Target: a Fermi velocity of 3.42 ×10⁵ m/s, with a tolerance of 0.20 ×10⁵ m/s, from a pool of 10 crystals that contain nitrogen. We calculate candidates one by one with r2SCAN+SOC in the unnamed plane-wave code. Structure relaxation was done first, with r2SCAN, and the values here build on those structures. Listed below is the known mean atomic mass for each of the candidates.

| candidate | structure | mean atomic mass (u) |
|---|---|---|
| In2AsN | R3m | 80 |
| TiMoCN | R3m | 42 |
| Ba2N | R-3m | 96 |
| VWN2 | Imm2 | 66 |
| TaNbN2 | P3m1 | 75 |
| YZrN2 | R-3m | 52 |
| Sr2N | R-3m | 63 |
| Ca2N | R-3m | 31 |
| TiWCN | R3m | 64 |
| ZrTiN2 | P4/mmm | 42 |

Earlier results for crystals that contain nitrogen show that those with a higher mean atomic mass mostly have a lower Fermi velocity. We use this to choose the next candidate.

First up is TiMoCN, which gives 5.42 ×10⁵ m/s.

Too high, which points to a higher mean atomic mass. TiWCN, at 64 u, gives 6.26 ×10⁵ m/s.

The result for TiWCN moved away from the target, against the rule of thumb, so mean atomic mass is not all that counts. We continue. Since that is too high, we choose Ba2N, with a higher mean atomic mass of 96 u, and obtain 3.16 ×10⁵ m/s.

Below the target, so a lower mean atomic mass is next: In2AsN with 80 u. Result: 3.58 ×10⁵ m/s.

This is the crystal we were after, found after four runs.